Search over biaxial strain in the (001) plane for a target strain normal to the plane in BaSrZr2O6 (P4/mmm)

At which biaxial strain in the (001) plane does the strain normal to the plane of BaSrZr2O6 (P4/mmm) reach -0.3 %, within 0.1 %? Calculations with PBEsol in VASP answer this question. For this search, the permitted settings are -1.5, -0.75, +0.75 and +1.5 % and no others.

The first run, at -0.75 %, gives 0.4 %. It is known that a crystal that is stretched in a plane usually gets thinner across it. As the current value is too high, the next setting is +0.75 %, and it gives -0.3 %. The target of -0.3 % is met within the tolerance, and no further runs are needed.